Finding the strain along [100] under uniaxial stress at which ZrIn2F6 (C2/m) reaches a target mean nearest-neighbour distance

The task is to bring the mean nearest-neighbour distance of ZrIn2F6 (C2/m) to 2.120 Å, within 0.001 Å, by changing the strain along [100] under uniaxial stress. Each run is an r2SCAN calculation in the unnamed plane-wave code. The choice is limited to -2, -1, 0, +1 and +2 %. A run at a setting in between is not possible.

At 0 %, the first run gives 2.125 Å.
From physics we know that stretching a crystal usually moves its atoms apart. The current value is too high, so we move to −1 %. The result is 2.123 Å.
By a straight line through the last two runs, the target lies near −2.5 %. The nearest setting is −2 %. It yields 2.120 Å.
That is within the tolerance, so the search stops here.